## Locating the biaxial strain in the (010) plane that gives K2Li8TaNbO10 (P1) a chosen volume per atom

The aim is to find the biaxial strain in the (010) plane at which the volume per atom of K2Li8TaNbO10 (P1) reaches 10.505 Å³, to within 0.020 Å³. Calculations with LDA in Quantum ESPRESSO are used for this. Only the following settings can be calculated: -0.8, 0, +0.8 and +1.6 %.

A first run at 0 % yields 10.279 Å³.

Current value: too low. As stretching a crystal usually gives it more volume, the search turns to +0.8 %, which returns 10.410 Å³.

A straight line through the last two runs reaches the target at about +1.38 %. The nearest available setting is +1.6 %, which gives 10.508 Å³.

This is within the tolerance, so the search ends.

All runs described above are listed below in the order in which they were carried out.

```
strain (%)  volume per atom (Å³)
0                         10.279
0.8                       10.410
1.6                       10.508
```